Searching crystals that contain sulfur for a target density

Which of these 10 crystals that contain sulfur reaches a density of 4.47 g/cm³, to within 0.10 g/cm³? To find out, we run PBE calculations in VASP 6.6.1, one crystal after another. For every candidate the mean atomic mass is known in advance, as shown here.

| candidate | structure | mean atomic mass (u) |
|---|---|---|
| MoS2 | rutile | 53 |
| LiS3 | ReO3 type | 26 |
| BeRhS3 | P6/mmm | 42 |
| SbTeS | P4/mmm | 94 |
| Cd3SeS2 | P3m1 | 80 |
| Dy3GaS2 | P-62m | 104 |
| SiGe2S | P-6m2 | 51 |
| CuAuS3 | cubic perovskite | 71 |
| Ti2TeS | P6_3/mmc | 64 |
| WS2 | P1 | 83 |

For crystals that contain sulfur, earlier calculations suggest that mean atomic mass and density tend to rise together. The choice of the next candidate follows this trend.

Our first calculation is for LiS3, with a result of 2.00 g/cm³. That is too low, so we move to a crystal with a higher mean atomic mass: Ti2TeS, at 64 u. It gives 5.78 g/cm³. A straight line through the last two results puts the target at a mean atomic mass of about 51 u. Of the candidates left, SiGe2S comes nearest with 51 u, and it gives 4.54 g/cm³. The result lies within the tolerance, which makes this crystal the answer.